### Target band gap for LaYAl2O6 (I-42m): search over strain along [100] under uniaxial stress

For LaYAl2O6 (I-42m), the strain along [100] under uniaxial stress is varied until the band gap comes to 5.486 eV within 0.004 eV. Runs use GPAW with HSE06@PBE. Geometries were relaxed with PBEsol in a preceding step. Calculations can be run at -1.6, -0.8, 0, +0.8 and +1.6 % and at no other settings.

At 0 %, the first calculation gives 5.459 eV. This is too low, and one run does not show which way to go, so a second run is made at +0.8 %. It gives 5.477 eV. Not far enough yet. The run at +1.6 %, further in the same direction, gives 5.497 eV. The search ends without a match: the results for +0.8 % and +1.6 %, adjacent settings, lie on either side of 5.486 eV, yet both miss the tolerance. +0.8 % comes closest, giving 5.477 eV. Interpolating linearly between them gives about +1.16 %.